The aim is to find which of 15 crystals of three elements has an effective hole mass of 0.468 mₑ, within 0.060 mₑ. The effective hole mass is calculated for one candidate at a time with vdW-DF-C09 in SIESTA 5.4.2.

The minimum direct gap of each candidate is known from earlier calculations and is listed below.

| candidate | structure | minimum direct gap (eV) |
|---|---|---|
| ZrHfSe4 | P-4m2 | 0.40 |
| Si4GeC5 | I-4m2 | 1.52 |
| CdZnS2 | P3m1 | 1.35 |
| CuBiO2 | Immm | 0.52 |
| AlPSe4 | I-4 | 1.48 |
| MoTeSe | Pm | 0.83 |
| ZrHfS4 | P-4m2 | 0.75 |
| Zn2HgTe3 | I-4m2 | 0.43 |
| W2Se3S | P3m1 | 1.35 |
| Cd2SeS | P3m1 | 0.68 |
| HfI2F2 | Cmmm | 1.43 |
| Si2CO6 | C2 | 6.30 |
| Cs2HgSe | Heusler | 2.04 |
| Mg3TeSe2 | I-4m2 | 2.22 |
| Cd4HgSe5 | Cm | 0.30 |

In earlier results for crystals of three elements, the minimum direct gap and the effective hole mass mostly rise together: a larger minimum direct gap comes with a larger effective hole mass. This is used to select candidates.

Mg3TeSe2 is calculated first and gives 0.764 mₑ. The value exceeds the target, so the search moves to a smaller minimum direct gap. Si4GeC5, at 1.52 eV, gives 0.470 mₑ. The result matches the target of 0.468 mₑ within the tolerance, so this crystal is the one sought.